Question: at which pressure does the effective hole mass of WTeS (R3m) reach 0.765 mₑ, within 0.005 mₑ? We answer this with LDA calculations in Elk. All calculations start from structures relaxed with PBE+D3(BJ). Only the settings 0, 1, 2 and 4 GPa are available for runs.

The first run, at 0 GPa, gives 0.802 mₑ. Run one sat at the edge of the available settings. The value it gave was too high. So the search can only move one way from here. Next up is 1 GPa, which gives 0.765 mₑ. This value is close enough to the target of 0.765 mₑ. The search took two runs.